Among 8 crystals that contain magnesium, I looked for one with a minimum direct gap of 2.4 eV (within 0.1 eV), calculating the candidates one after another with PBEsol in Quantum ESPRESSO. Earlier calculations already give the volume per atom for every candidate, as listed here:

| candidate | structure | volume per atom (Å³) |
|---|---|---|
| MgCd3Se2S2 | R3m | 25.933 |
| Mg2SeS | I-42d | 24.278 |
| Mg2TiSiO6 | R3 | 9.456 |
| Mg2PN3 | Cmc2_1 | 10.842 |
| MgZn3O4 | P-43m | 11.801 |
| MgZrTiO5 | Cmc2_1 | 12.339 |
| MgGeSnS3 | P3m1 | 20.255 |
| MgCd4Se5 | I-4m2 | 27.794 |

Earlier results for crystals that contain magnesium show that those with a larger volume per atom mostly have a smaller minimum direct gap, which helps guide the choice of the next candidate.

For the first candidate, MgGeSnS3, the calculated minimum direct gap is 0.3 eV.

The value falls short, so the next choice is Mg2TiSiO6, whose volume per atom of 9.456 Å³ is smaller. Its result is 3.6 eV.

From a straight line through the last two points, the target should lie at a volume per atom of around 13.383 Å³. MgZrTiO5, at 12.339 Å³, is the closest of those left and gives 3.4 eV.

Unfortunately this one ends without a hit. Every result so far, read together with the rule that steered the search, points to a volume per atom between 12.339 Å³ and 20.255 Å³, and none of the candidates we haven't tried yet lies in that range. For the record, MgZrTiO5 came closest to 2.4 eV with 3.4 eV.